# Screening films that contain nickel by maximum atomic spin moment

The aim is to find, among 9 films that contain nickel, one whose maximum atomic spin moment comes to 2.92 μB, within 0.09 μB. I ran PBEsol in GPAW 26.7.0 for one candidate at a time.

For reference, this table shows the density of states near the Fermi level of each candidate from earlier calculations.

```
candidate       crystal structure                    film  DOS within 0.2 eV of the Fermi level (states/eV per atom)
Ni2Pd(100)                   Immm                   3.9 Å                                                      1.752
Ni4Pt(100)                   C2/m                  10.8 Å                                                      1.650
Fe2Ni(10-11)            CdI2 type                   4.0 Å                                                      1.087
MnNiSb(110)          half-Heusler                   4.1 Å                                                      0.642
Fe3NiB2(110)                 Fmm2                   5.4 Å                                                      0.762
Fe3Co2Ni5(110)                  –  9 Å, Co at the surface                                                      0.995
CoNiCu(010)                  Imm2                   5.3 Å                                                      1.259
FeNi2Pd(100)               I4/mmm                   5.4 Å                                                      1.111
FeNi2Ru(001)                    –  8 Å, Ru at the surface                                                      1.283
```

Earlier results show that, among films that contain nickel, a higher density of states near the Fermi level mostly goes with a smaller maximum atomic spin moment. This guided which candidate I tried next. I calculated Fe3Co2Ni5(110) first. The result was 2.61 μB. The value lies below the target, so I went on to Fe3NiB2(110), whose density of states near the Fermi level is lower (0.762 states/eV per atom). It gave 2.63 μB. Too low. I picked MnNiSb(110) next, with a lower density of states near the Fermi level of 0.642 states/eV per atom, and obtained 3.64 μB. The search ended with no crystal found. From the rule I followed and the values collected so far, I expected the density of states near the Fermi level of the wanted crystal to fall between 0.642 states/eV per atom and 0.762 states/eV per atom. No candidate left untried has a density of states near the Fermi level in that interval. Of the crystals I did compute, Fe3NiB2(110) came closest, with 2.63 μB.